Among 12 crystals of space group Cm, I'm looking for one whose formation energy comes to -1.03 eV/atom, within 0.10 eV/atom. Method: PBEsol in CP2K 2026.2, one candidate per run.

Known mean atomic mass for all candidates:

<table>
<tr><th>candidate</th><th>mean atomic mass (u)</th></tr>
<tr><td>Pt5Mo</td><td>178.6</td></tr>
<tr><td>Ge2Bi2Te5</td><td>133.5</td></tr>
<tr><td>NbWAsP3</td><td>74.1</td></tr>
<tr><td>ZrTi3O8</td><td>30.2</td></tr>
<tr><td>Bi2Sb2P3Br3</td><td>99.4</td></tr>
<tr><td>LaY2Sc3O9</td><td>39.7</td></tr>
<tr><td>W3GeSn2O15</td><td>52.5</td></tr>
<tr><td>Al4Ga4PN7</td><td>32.2</td></tr>
<tr><td>Nb3AsP2</td><td>69.3</td></tr>
<tr><td>Ge3Sn2Te3Se2</td><td>99.6</td></tr>
<tr><td>Ta3VN4O4</td><td>59.5</td></tr>
<tr><td>Co2CuAg</td><td>72.3</td></tr>
</table>

The choice leans on earlier results for crystals of space group Cm, where a higher mean atomic mass has mostly meant a higher formation energy. First candidate: Bi2Sb2P3Br3. Its formation energy comes out at -0.02 eV/atom. Too high. Going to a lower mean atomic mass, I picked Ta3VN4O4 (59.5 u), which gives -1.95 eV/atom. The last two results, joined by a straight line, point to a mean atomic mass of about 78.5 u. Among the candidates left, NbWAsP3 is nearest, with 74.1 u, and gives -0.55 eV/atom. A linear estimate from the two most recent results suggests a mean atomic mass of approximately 69.1 u. The nearest remaining candidate is Nb3AsP2, with 69.3 u, which yields -0.96 eV/atom. That matches the target of -1.03 eV/atom, and the search is done after four runs.